# Finding the share of Cd replaced by Mg that gives CdS (zinc blende) a chosen volume per atom

For CdS (zinc blende), we search for the share of Cd replaced by Mg that brings the volume per atom to 23.9 Å³, allowing a deviation of 0.2 Å³. All runs use PET-OMat-S in UPET. Only the following settings are available for runs: 0, 25, 50, 75 and 100 %.

We begin at 100 % and obtain 23.1 Å³. An initial calculation at the limit of the range gave a value below the target. Only settings in one direction are therefore left, and 50 % follows with 24.6 Å³.

Drawing a straight line through the last two results, we expect the target near 73 %. We run at 75 %, the closest setting available, and obtain 23.8 Å³. The value falls within the tolerance, so no further runs are needed. In all, the search took three runs.